# Picking one of the crystals that contain tin by its mean nearest-neighbour distance

Out of 10 crystals that contain tin, I wanted one whose mean nearest-neighbour distance came to 2.3695 Å within 0.0300 Å. I ran r2SCAN calculations in VASP 6.6.1, one candidate after another. Each candidate's mean atomic mass was known in advance and is given here.

```json
[
  {"candidate": "Ba3TiSn2O9 (P4/mmm)", "mean atomic mass (u)": 56.1},
  {"candidate": "CdCu2SnSe2S2 (Pc)", "mean atomic mass (u)": 72.5},
  {"candidate": "CuAgHgSnS4 (I-4)", "mean atomic mass (u)": 77.4},
  {"candidate": "Ag2PdSn (P3m1)", "mean atomic mass (u)": 110.2},
  {"candidate": "PtSnSe (P2_13)", "mean atomic mass (u)": 130.9},
  {"candidate": "HfTiSn2O6 (Fm-3m)", "mean atomic mass (u)": 56.0},
  {"candidate": "ZrSn2Pb3O9 (Amm2)", "mean atomic mass (u)": 72.9},
  {"candidate": "IrSn4 (Ccce)", "mean atomic mass (u)": 133.4},
  {"candidate": "LuRu2Sn (Heusler)", "mean atomic mass (u)": 124.0},
  {"candidate": "ScCuSn2O6 (Amm2)", "mean atomic mass (u)": 44.2}
]
```

In earlier results for crystals that contain tin, the mean nearest-neighbour distance was mostly larger when the mean atomic mass was higher, which I used to pick the next candidate.

First I calculated Ba3TiSn2O9. Its mean nearest-neighbour distance was 2.1919 Å.

That was too low, so I took a crystal with a higher mean atomic mass next: CuAgHgSnS4, with a mean atomic mass of 77.4 u. It gave 2.3782 Å.

The result was within the tolerance, so the search among the crystals ended here after two runs.